The task: among 12 crystals of space group P-6m2, find one with a mean nearest-neighbour distance of 2.29 Å, within 0.02 Å. Each candidate takes a PBE calculation in VASP, run one after another. This table lists the known mean atomic mass of each candidate.

```
candidate	mean atomic mass (u)
Cr3In2Fe3	69
TaWB4	68
Cd2Ni6HgPb3	117
Zr3HfN4	64
NiIr5	170
Ag6TeC	98
Zr3TaC4	63
TaNbN2	75
Ni2Pt2SiGe	101
TiMoCS	47
TiMoN2	43
Al2CoCu	44
```

For crystals of space group P-6m2, earlier results suggest that the mean nearest-neighbour distance is mostly larger when the mean atomic mass is higher. We let this guide the search.

We start with Cd2Ni6HgPb3. Its mean nearest-neighbour distance comes out as 2.67 Å. To come down, we choose TiMoCS, whose mean atomic mass is lower, at 47 u. Its result is 2.25 Å. A linear estimate from the last two results points to a mean atomic mass near 54 u. The closest remaining candidate is Zr3TaC4, at 63 u, which gives 2.22 Å. Zr3TaC4 does not follow the rule of thumb, since its result is further from the target. So mean atomic mass is only a rough guide, and the search continues. Since the value is too low, the next candidate has a higher mean atomic mass: Cr3In2Fe3 with 69 u, giving 2.45 Å. The result is above the target, so we move to a lower mean atomic mass. The crystal Zr3HfN4, at 64 u, gives 2.29 Å. This is the crystal we were looking for.